To find where the minimum direct gap of W2MoO9 (Cmmm) equals 1.018 eV within 0.010 eV, we vary the biaxial strain in the (001) plane and calculate each setting with PBE in GPAW. The calculations start from structures relaxed with PBEsol. We compute this quantity only at 0, +1.2, +2.4 and +3.6 %.

A first calculation at +3.6 % gives 0.757 eV. The search starts at one end of the range, where the value turns out too low. The remaining settings all lie on one side, and the run with +2.4 % returns 0.848 eV. A linear estimate from the last two runs puts the target near +0.2 %, so we run at 0 %, the closest available setting, and obtain 1.015 eV. This result lies within the tolerance, and the search ends.